Question: at what pressure is the volume per atom of Hg2TeSe (R3m) equal to 28.678 Å³, within 0.200 Å³? Method: PBEsol calculations with VASP. Only the settings 0, 1.5, 3 and 6 GPa are available for runs.

Start with 0 GPa: the result is 31.784 Å³. The current value is too high. Since pressure lowers the volume per atom, we choose 1.5 GPa, and the result is 30.833 Å³. Draw a straight line through the last two results: it hits the target near 4.9 GPa. The nearest setting we can use is 6 GPa, and it gives 28.720 Å³. This meets the target within the tolerance, and the search ends.